Which of 10 crystals that contain sodium has a minimum direct gap of 4.5 eV, within 0.1 eV? You calculate the minimum direct gap for one candidate at a time with PBEsol+D3(BJ) in GPAW.

The following table shows, for each candidate, the formation energy that earlier calculations report.

```json
[
  {"candidate": "NaInCl4", "structure": "R-3m", "formation energy (eV/atom)": -1.346},
  {"candidate": "Ba2NaBrO6", "structure": "Fm-3m", "formation energy (eV/atom)": -1.597},
  {"candidate": "NaInF4", "structure": "R-3m", "formation energy (eV/atom)": -2.619},
  {"candidate": "NaICl2", "structure": "R-3m", "formation energy (eV/atom)": -1.098},
  {"candidate": "NaHF2", "structure": "R-3m", "formation energy (eV/atom)": -2.305},
  {"candidate": "Na2BrCl", "structure": "R-3m", "formation energy (eV/atom)": -1.892},
  {"candidate": "NaInS2", "structure": "R-3m", "formation energy (eV/atom)": -1.057},
  {"candidate": "NaInSe2", "structure": "R-3m", "formation energy (eV/atom)": -0.821},
  {"candidate": "NaAlSi", "structure": "half-Heusler", "formation energy (eV/atom)": 0.073},
  {"candidate": "NaCdF3", "structure": "cubic perovskite", "formation energy (eV/atom)": -2.203}
]
```

For crystals that contain sodium, previous calculations show that formation energy and minimum direct gap mostly move in opposite directions. A higher formation energy thus points to a smaller minimum direct gap, and we choose accordingly. Ba2NaBrO6 comes first, with a minimum direct gap of 0.8 eV. That is too low, so the next candidate has a lower formation energy: NaInF4, with -2.619 eV/atom. It gives 4.5 eV. The value is close enough to 4.5 eV, so this crystal is the answer.